## Finding the strain along [0001] under uniaxial stress at which Al2GaB2N5 (R3m) reaches a target band gap

I looked for the strain along [0001] under uniaxial stress that brings the band gap of Al2GaB2N5 (R3m) to 3.060 eV, within 0.010 eV, using PBE in Quantum ESPRESSO 7.5 and trying one setting after another. Bear in mind that the calculations can be set up at -3.6, -2.4, -1.2 and 0 % and at no other settings.

My starting point was -1.2 %, and the result there was 2.977 eV. Since the result was too low and one point alone gives no direction, I added a run at -3.6 %, which came out at 3.115 eV. On a straight line through the previous two points the target falls at about -2.6 %. Taking the nearest setting, -2.4 %, gave 3.054 eV. Since this lies within the tolerance, the search was complete after three runs.